## The band gap of LaH2F (P6/mmm) as a function of strain along [11-20] under uniaxial stress

At what strain along [11-20] under uniaxial stress would the band gap of LaH2F (P6/mmm) reach 3.076 eV, within 0.009 eV? Calculations with HSE06@PBE in GPAW were used to find out. The structures used here had first been relaxed with PBEsol. Only a fixed set of settings was available for the simulations: -3, -2, -1 and 0 %.

A first calculation at -1 % yielded 3.199 eV.

Too high, and with only one point the direction was unknown. A second run at 0 % gave 3.248 eV.

Drawing a straight line through the two latest results suggested about -3.5 %. The nearest setting, -3 %, gave 3.076 eV.

The value was within the tolerance of the target, which ended the search after three runs.

The following table gathers the runs described so far, from first to last.

| strain (%) | band gap (eV) |
|---|---|
| -1 | 3.199 |
| 0 | 3.248 |
| -3 | 3.076 |